## Setting the band gap of WSe2 (P6_3/mmc) by way of the strain along [0001] under uniaxial stress

We look for the strain along [0001] under uniaxial stress that brings the band gap of WSe2 (P6_3/mmc) to 1.029 eV (tolerance 0.010 eV), calculating with HSE06@PBE in GPAW. The crystal structures were relaxed beforehand with PBE+D3(BJ). The choice is limited to -4.5, -3, -1.5 and 0 %. Settings in between can't be run.

The search begins at 0 %, with a result of 1.262 eV. Too high on the first run, at the edge of the range. Only one direction is left to search. With -3 %, the result is 1.101 eV.

The linear estimate from the last two runs is about -4.3 %. The closest available setting is -4.5 %, and it gives 1.024 eV. Good enough. The search is finished.